### Targeting a specified minimum direct gap in WMoSe4 (P-6m2) through control of biaxial strain in the (0001) plane

The aim is to find the biaxial strain in the (0001) plane at which the minimum direct gap of WMoSe4 (P-6m2) reaches 1.33 eV, within 0.02 eV. This is determined by a series of PBE+D3(BJ) calculations in VASP. Calculations are available only at the following settings: 0, +1.5, +3 and +4.5 %.

The search begins at +4.5 %, where the result is 0.94 eV. The first run lay at the limit of the available settings, and its value is too low. Of the settings left, +1.5 % is taken next. The result is 1.18 eV. According to a linear estimate based on the last two runs, the target should be met at about -0.4 %. At 0 %, the nearest setting that can be used, the result is 1.33 eV. The target of 1.33 eV is thereby met within the tolerance, and the search stops here.

The runs described above are listed below in the order in which they were carried out.

```
strain (%)  minimum direct gap (eV)
4.5                            0.94
1.5                            1.18
0                              1.33
```